This entry follows a search among 9 crystals of space group P-3m1 for a band gap of 4.645 eV, to within 0.200 eV. Each candidate was calculated in turn with PBE0 in the unnamed code. Structures were relaxed with PBEsol first, and the properties were then calculated on those fixed structures with a different method. For each candidate the mean atomic mass is already known. It is listed here.

```
candidate  mean atomic mass (u)
Mg2SiO4                   20.10
Sr2MnSnO6                 44.49
Mg2SnO4                   33.05
Sb2O3                     58.30
As2O3                     39.57
Sr2MnGeO6                 39.88
Mg2GeO4                   26.46
Y2O3                      45.16
Sr2MnPbO6                 53.34
```

Within crystals of space group P-3m1, the mean atomic mass and the band gap have mostly moved in opposite directions in earlier results: a higher mean atomic mass, a smaller band gap. That helps decide where to look. The first candidate is Sr2MnPbO6, whose band gap comes out at 3.272 eV. Too low, so we looked for a lower mean atomic mass. The choice is Sr2MnSnO6, whose mean atomic mass is 44.49 u, and the result is 4.728 eV. This crystal is the one we were looking for, so the search stops here.